Runs with r2SCAN in the unnamed code were made to find the share of Se replaced by Ge at which Cu2ZnSnSe4 (I-42m) had a lattice parameter c of 11.533 Å, within 0.020 Å. Calculations could be carried out only at 0, 6.25, 12.5 and 25 %.

The first run, at 6.25 %, gave 11.477 Å. The result was too low. With only one point, the direction was unknown, so 25 % was tried next, and it gave 11.735 Å. The last two runs, joined by a straight line, pointed to about 10.3 %. At 12.5 %, the closest available setting, the result was 11.525 Å. With the result within the tolerance around the target of 11.533 Å, the search was complete after three runs.